Volume per atom of GaIn4As2P3 (R3m) as a function of biaxial strain in the (0001) plane

This search finds the biaxial strain in the (0001) plane that brings the volume per atom of GaIn4As2P3 (R3m) to 25.57 Å³, with a tolerance of 0.07 Å³. All runs were done with GFN1-xTB in tblite. Only the settings -2.4, -1.2, 0, +1.2 and +2.4 % can be used here, so any value in between has to be judged from these runs.

At 0 %, the result is 25.96 Å³. At this point the result is too high. It is known that stretching a crystal usually gives it more volume. Following that, the next run uses -1.2 %, and the value there is 25.59 Å³. That meets the target within the tolerance, which ends the search after two runs.